Target: a band gap of 0.9 eV, give or take 0.1 eV. Candidates: 10 crystals that contain gallium. Method: G0W0@r2SCAN in VASP, one crystal per run. Structure relaxation was done separately, with HSE06. The table lists the known mean atomic mass of each candidate.

```
candidate           mean atomic mass (u)
ScAlGa4In2As8 (Pm)                    74
AlGa2As2P (Imm2)                      58
LaGaAu2O4 (C2/m)                      83
Ga3Sb2As5 (Imm2)                      83
Ga2PN (Cm)                            46
Ga4SbP3 (P-43m)                       62
GaInAsP (Pmm2)                        73
Li3AlGa2O6 (Cm)                       24
Ga2B3N5 (Cm)                          24
Ga3In2As5 (Imm2)                      81
```

Earlier results for crystals that contain gallium show that those with a higher mean atomic mass mostly have a smaller band gap. That guides the choice here. The first run, for Li3AlGa2O6, gives 3.5 eV. Too high. So next a crystal with a higher mean atomic mass: ScAlGa4In2As8, whose mean atomic mass is 74 u. It gives 1.0 eV. This is the crystal that was sought, with a value matching 0.9 eV.